The task: find one of 11 crystals that contain strontium whose minimum direct gap is 2.65 eV, within 0.10 eV. We calculate candidates one by one with PBE in VASP 6.6.1. For each candidate, earlier calculations provide the formation energy. We list these values below.

| candidate | structure | formation energy (eV/atom) |
|---|---|---|
| BaSrLi8B4O12 | Cmmm | −2.4272 |
| Sr3CaNb2O9 | P-3m1 | −2.9460 |
| BaSr2Hf4PbO12 | I4/mmm | −3.1810 |
| Ba2SrHfTi2O9 | Cmmm | −3.2113 |
| BaSrBi4O12 | P2/m | −1.3792 |
| Ba2SrTi3O9 | Amm2 | −3.1394 |
| Sr3HfF10 | Pmmm | −3.7882 |
| Cs2SrZnBr6 | I4/m | −1.6887 |
| Sr2TeO | R-3m | −1.9788 |
| SrSn2PbO6 | P4/mmm | −1.7630 |
| Sr2MgMoO6 | I4/m | −2.6717 |

Among crystals that contain strontium, a higher formation energy mostly goes with a smaller minimum direct gap, as earlier results show. This guides our next pick.

Candidate one is Sr2TeO. The calculation gives 1.08 eV.

Below the target. Next comes Ba2SrTi3O9, with a lower formation energy of −3.1394 eV/atom. It gives 2.62 eV.

This is the crystal we are looking for, so the search ends.